**Biaxial strain in the (11-20) plane as a handle on the in-plane stress of ScTaC2 (P6_3/mmc)**

Here's a search for the biaxial strain in the (11-20) plane at which ScTaC2 (P6_3/mmc) has an in-plane stress of 2.18 GPa (tolerance 0.50 GPa). All runs are PBE, done in VASP. We can only run at -1, -0.5, +0.5 and +1 %, which means the closest match among those is the best we can report.

At -1 %, the first calculation comes out at -4.81 GPa. The current value is too low, and more stretching needs more tensile stress. That makes +0.5 % the sensible next step. It gave 2.32 GPa. That sits within the tolerance of the target, so no further runs are needed. Total: two runs.